Among 11 crystals that contain hydrogen, we look for an elastic constant C12 of 96.91 GPa, within 3.00 GPa. One candidate at a time, r2SCAN calculations in VASP give the elastic constant C12.

We start from the formation energy of each candidate, which earlier calculations provide. These values appear in the table below.

| candidate | formation energy (eV/atom) |
|---|---|
| SrAlSnH (P3m1) | -0.5492 |
| LaH2 (fluorite) | -0.7489 |
| HfH2 (I4/mmm) | -0.5420 |
| ZrH2 (I4/mmm) | -0.6407 |
| CoPtH6 (R-3) | 0.1339 |
| Sc3GaH12 (R-3m) | -0.1120 |
| Al3GaH12 (R-3m) | 0.0169 |
| CaMgFeH6 (F-43m) | -0.4364 |
| ScH2 (fluorite) | -0.7528 |
| SrAlGeH (P3m1) | -0.6159 |
| GaIn3H12 (R-3m) | 0.2581 |

Earlier results for crystals that contain hydrogen suggest a rule of thumb. If the formation energy is higher, the elastic constant C12 is mostly lower, and this steers the search. We begin with CoPtH6 and obtain an elastic constant C12 of 24.62 GPa. Since the value is too low, we try ZrH2, which has a lower formation energy (-0.6407 eV/atom). It gives 97.04 GPa. The search therefore ends with this crystal as the one we are looking for.